The question here is what share of Sn replaced by Ge brings the density of SnO2 (I4_1/amd) to 5.537 g/cm³, within 0.030 g/cm³. Runs with revTPSS in VASP are used to find it. Within this data set, results can only be looked up at 0, 25, 50, 75 and 100 %.

A first run is made at 0 %. It gives 5.997 g/cm³.

The search started at one end of the available settings. That first value is too high, so the remaining candidates all lie on one side, and 50 % comes next. Its result is 5.702 g/cm³.

A linear estimate from the last two runs gives about 78 %. The next run is therefore at 75 %, the nearest available setting, and the result is 5.553 g/cm³.

That lies close enough to the target of 5.537 g/cm³, so no further runs are needed.